To find which of 9 crystals of three elements has a shear modulus of 22 GPa, within 3 GPa, we run PET-OMat-S calculations in UPET 0.3.1 on one candidate at a time.

Each candidate's mean nearest-neighbour distance is known from earlier calculations and is shown below.

\begin{tabular}{lr}
\hline
candidate & mean nearest-neighbour distance (Å) \\
\hline
Al2InN3 (P-3m1) & 2.1103 \\
Ta6Si2Ge (P-62m) & 2.6435 \\
V3MoC2 (P-3m1) & 2.0432 \\
Al8SbP7 (Cm) & 2.3949 \\
Mg3Te2Se (C222) & 2.7410 \\
Ta2NbP3 (P-62c) & 2.4369 \\
Ni3Ag2Ru5 (Cmmm) & 2.5693 \\
ZnAg2Au (Pmm2) & 2.8484 \\
HgZnTe2 (P-4m2) & 2.7416 \\
\hline
\end{tabular}

For crystals of three elements, earlier results suggest that the shear modulus is mostly lower when the mean nearest-neighbour distance is larger. We let this guide the search.

Starting with Al8SbP7, we get a shear modulus of 42 GPa. This lies above the target. A crystal with a larger mean nearest-neighbour distance comes next, namely Ni3Ag2Ru5 (2.5693 Å), and the result is 78 GPa. The result for Ni3Ag2Ru5 moved away from the target, against the rule of thumb, so mean nearest-neighbour distance is not all that counts. We continue the search. To come down, we choose ZnAg2Au, whose mean nearest-neighbour distance is larger, at 2.8484 Å. Its result is 22 GPa. This is the crystal we were looking for.